Tuning the density of PbClF (P4/nmm) by biaxial strain in the (100) plane

For PbClF (P4/nmm), we look for the biaxial strain in the (100) plane that gives a density of 7.51 g/cm³ within 0.01 g/cm³. The density is calculated with PBEsol, using the unnamed plane-wave code. Only the following settings can be used in a run: -3, -2, -1 and 0 %.

At 0 %, the first run gives 7.30 g/cm³. The next run uses −1 % and gives 7.37 g/cm³. This choice follows from two facts: the value so far is too low, and stretching a crystal usually lowers its density. A straight line through the last two runs reaches the target at about −3.0 %. The nearest available setting is −3 %, and it gives 7.51 g/cm³. This lies within the tolerance around the target, and the search is complete after three runs.